### Finding the strain along [100] under uniaxial stress that gives TiWMo2Te8 (Pmm2) a target uniaxial stress

This section finds the strain along [100] under uniaxial stress that gives TiWMo2Te8 (Pmm2) a uniaxial stress of 0.810 GPa. The tolerance is 0.100 GPa. rev-vdW-DF2 calculations in VASP are used. Calculations can be done at -1.5, -0.75, +0.75 and +1.5 % only.

We start at -0.75 %. The result is -0.687 GPa.

The value so far is too low. Since more stretching needs more tensile stress, the next setting is +0.75 %. It gives 0.750 GPa. This is within the tolerance, so the search ends.